Tuning the mean nearest-neighbour distance of Pb6As3P (R-3m) by biaxial strain in the (0001) plane

Goal: a mean nearest-neighbour distance of 2.9799 Å for Pb6As3P (R-3m), within 0.0005 Å, set by biaxial strain in the (0001) plane. All runs are PBE calculations in VASP 6.6.1. The available settings are limited to 0, +0.5, +1 and +1.5 %. No other values can be run.

A first calculation at +1.5 % yields 2.9894 Å. The value is too high. Since stretching a crystal usually moves its atoms apart, the next run uses +1 %, which gives 2.9859 Å. A straight-line estimate gives about +0.14 %. The nearest setting, 0 %, yields 2.9796 Å. That meets the target within the tolerance. The search stops here after three runs.